### Which biaxial strain in the (0001) plane gives the target volume per atom for TaMoSe2S2 (P-6m2)

Using VASP 6.6.1 with rev-vdW-DF2, I looked for the biaxial strain in the (0001) plane at which the volume per atom of TaMoSe2S2 (P-6m2) came to 20.2 Å³, allowing a deviation of 0.1 Å³. I was limited to runs at -1.6, -0.8, 0, +0.8 and +1.6 %, so no intermediate settings were tried.

I started at 0 %, which gave 19.9 Å³. The result so far was too low, and stretching a crystal usually gives it more volume. That pointed to +0.8 % as the next setting, which gave 20.1 Å³. That was within the tolerance of the target, so the search stopped there.